### A target effective hole mass among crystals of three elements

Among 10 crystals of three elements, one with an effective hole mass of 2.616 mₑ, within 0.100 mₑ, is wanted. Calculations with PBE in CP2K treat one candidate at a time.

The table below lists the minimum direct gap of each candidate, as known from earlier calculations.

```
candidate	structure	minimum direct gap (eV)
MgPbSe2	R-3m	0.91
Li4AgCl5	R-3m	3.30
RbLuO2	R-3m	3.28
Si6PbC7	I-4m2	1.04
Zn5Se3S2	I-4m2	1.33
SiCO4	P2_1	5.82
HfSO	P2_13	3.64
ScTaO4	Cmmm	2.65
InBN2	Cm	0.83
CaCu2O2	I4_1/amd	1.50
```

Earlier results for crystals of three elements show that those with a larger minimum direct gap mostly have a larger effective hole mass. This trend guides the choice of the next candidate.

1. We begin with RbLuO2, which gives 0.921 mₑ.
2. The result falls short of the target. We therefore turn to SiCO4, whose minimum direct gap of 5.82 eV is larger. Its value is 2.674 mₑ.

The result falls within the tolerance around the target. This crystal is therefore the one looked for, found after two runs.